This memo describes a search among 11 crystals that contain germanium for one with a minimum direct gap of 1.448 eV, within 0.200 eV. Candidates are calculated one by one with PBEsol in GPAW.

For each candidate, the volume per atom is already known from previous calculations and is listed below.

| candidate | volume per atom (Å³) |
|---|---|
| Ge5SnN8 (R-3m) | 10.54 |
| Si4GeSn (I-4m2) | 22.64 |
| Ca4SiGe (P4/mmm) | 29.98 |
| SiGeO4 (P2) | 13.22 |
| Y2SiGeO7 (Cm) | 13.52 |
| CaGaGeH (P3m1) | 17.16 |
| In2Ag2GeS6 (Cc) | 22.59 |
| Ge5PbC6 (P3m1) | 12.93 |
| Mg3ZnGe2O8 (R-3m) | 10.23 |
| HfSiGeSnO8 (Pmmm) | 10.69 |
| CsGeBr3 (cubic perovskite) | 32.60 |

The selection relies on a trend seen in earlier results for crystals that contain germanium: those with a larger volume per atom mostly have a smaller minimum direct gap.

The first candidate is Si4GeSn, whose minimum direct gap comes out as 0.193 eV.

The result lies below the target, so CaGaGeH is taken next because of its smaller volume per atom of 17.16 Å³. It gives 0.827 eV.

Drawing a straight line through the two most recent results gives a volume per atom of roughly 11.79 Å³. Among those left, HfSiGeSnO8 (10.69 Å³) is nearest and yields 1.367 eV.

The search is therefore complete, with this crystal as the result after three runs.